We look for the share of Y replaced by Zr at which YB2 (P6/mmm) has a volume per atom of 11.112 Å³. A deviation of up to 0.090 Å³ is accepted. The calculations use PBE in Quantum ESPRESSO. The only settings that can be computed are 0, 25, 50, 75 and 100 %.

A first calculation at 75 % yields 10.676 Å³. The value so far is too low. The direction of change is not yet known. A run at 25 % is made to find it. It gives 11.599 Å³. A straight line through the two latest runs suggests about 51 %. The run is made at 50 %, the closest available setting. It gives 11.127 Å³. That meets the target of 11.112 Å³. No further runs are needed.